### Screening crystals that contain lutetium for a target volume per atom

We searched among 12 crystals that contain lutetium for one with a volume per atom of 25.7 Å³, within 0.7 Å³, calculating the volume per atom with PBEsol in VASP 6.6.1 for one candidate at a time. The mean atomic mass of each candidate is already known and is listed in the following table.

```
candidate,structure,mean atomic mass (u)
Lu2YBiO6,P4/mmm,74
LuZnFeO4,R3m,51
LuS,wurtzite,104
LuYO3,P6_3/mmc,62
CsLuCl4,R-3m,75
LuAlP2,P3m1,66
CsLu2AsC,P4mm,114
Lu2BiAs,R-3m,158
LuNi5,P6/mmm,78
Lu3NiPt2Bi3,Imm2,178
LuTaGe2O6,P4/mmm,60
LuTe,WC type,151
```

Earlier results for crystals that contain lutetium show that those with a higher mean atomic mass mostly also have a larger volume per atom, and this trend guided the choice among the candidates. We began with LuNi5, for which the calculation yields 12.7 Å³. The value falls short of the target, and we therefore selected Lu2BiAs, whose mean atomic mass of 158 u is higher. Its calculation gives 25.3 Å³. This candidate is accordingly the crystal in question, which brought the search to an end.